Search over share of Rb replaced by Cs for RbI (rock salt), target density 3.81 g/cm³ within 0.01 g/cm³, using PBEsol in VASP. The settings are limited to 0, 25, 50, 75 and 100 %.

Run 1, at 0 %, gives 3.63 g/cm³. Since the first run already sat at an end of the range and came out too low, the search can only move the other way. 50 % gives 3.72 g/cm³. By a linear estimate the target lies at about 100 %. Next run at 100 %, the nearest setting: 3.85 g/cm³. A straight line through the last two runs reaches the target near 85 %. The nearest available setting is 75 %, which gives 3.79 g/cm³. The search ends with no setting in tolerance. The results for the neighbouring settings 75 % and 100 % bracket the target of 3.81 g/cm³. 75 % comes closest, at 3.79 g/cm³. Interpolating linearly between them gives about 83 %.